A crystal with a band gap of 0.9 eV within 0.1 eV is sought among 10 crystals that contain selenium. The calculations, performed one candidate at a time, employ PBE in ABINIT. Prior to these calculations, all structures had been relaxed using PBEsol. The following table gives the known mean atomic mass for all candidates.

```
candidate,structure,mean atomic mass (u)
Zn2Cd2TeSe3,P3m1,90.01
Cd5SnSe4S2,P3m1,88.40
K2SeBr6,Fm-3m,70.73
SnSe,rock salt,98.84
ZrSnSe4,I-4,87.64
Ti2SeS,P2_1/c,51.69
CdPbTeSe,P3m1,131.55
Mg3CdSe2S2,Cmm2,50.92
AuSbSe2,R3m,119.17
Pt3Se4S2,R3,107.25
```

For crystals that contain selenium, prior data suggest that the mean atomic mass and the band gap move in opposite directions: a higher mean atomic mass mostly coincides with a smaller band gap. This relation is used to guide the search. We begin with CdPbTeSe, for which the band gap comes out as 0.6 eV. The result being too low, the search proceeds to AuSbSe2, whose mean atomic mass of 119.17 u is lower. It returns 0.0 eV. The result for AuSbSe2 moved away from the target, contrary to the rule of thumb, indicating that the mean atomic mass is not the only factor. The search continues. With the result too low, ZrSnSe4 is selected for its lower mean atomic mass (87.64 u). Its calculated value is 0.9 eV. With this result, the desired crystal has been found after three runs in total.